Finding the biaxial strain in the (001) plane at which Cu3Ag3Bi2 (Pmm2) reaches a target volume per atom

Calculations with PET-MAD-S 1.6 in UPET 0.3.1 are used to find the biaxial strain in the (001) plane at which the volume per atom of Cu3Ag3Bi2 (Pmm2) equals 18.76 Å³ to within 0.02 Å³. Within this work, runs are possible at -3, -1.5, 0, +1.5 and +3 % and at no other settings.

At 0 %, the first run yields 18.50 Å³. It is known that stretching a crystal usually gives it more volume. With the present value too low, the next run therefore uses +1.5 %, which yields 18.61 Å³. A straight line through the last two runs reaches the target at about +3.5 %. The nearest available setting is +3 %, and it gives 18.77 Å³. Since this result is close enough to the target of 18.76 Å³, the search ends.